**Search among crystals of two elements for a chosen density of states near the Fermi level**

Question: which of 14 crystals of two elements has a density of states near the Fermi level of 0.54 states/eV per atom, within 0.06 states/eV per atom? Method: r2SCAN+SOC in the unnamed plane-wave code, one candidate per run. Before these calculations, each structure had been relaxed with PBE.

For all candidates, the mean atomic mass is known in advance. It is listed here.

| candidate | structure | mean atomic mass (u) |
|---|---|---|
| W2Mo5 | C2/m | 121 |
| TaSi2 | P6_222 | 79 |
| WP | Pnma | 107 |
| IrSi | Pnma | 110 |
| MoSi2 | I4/mmm | 51 |
| Hf3Si2 | P6_3/mmc | 118 |
| PtSi | P2_13 | 112 |
| NaTl | Fd-3m | 114 |
| HfTi3 | P4/mmm | 81 |
| Rh5Ir | C2/m | 118 |
| Ta3Se4 | C2/m | 123 |
| Pt2Si3 | P6_3/mmc | 95 |
| PtRh | P4/mmm | 149 |
| IrRu2 | C2/m | 131 |

Within crystals of two elements, the density of states near the Fermi level is mostly higher where the mean atomic mass is higher. Earlier results show this trend. It guides which candidate comes next. The first candidate is IrSi. Its density of states near the Fermi level comes out at 0.37 states/eV per atom. Below the target. The search turns to Hf3Si2, whose mean atomic mass is 118 u, a higher value. Its result is 0.53 states/eV per atom. This crystal is the match. The search took two runs.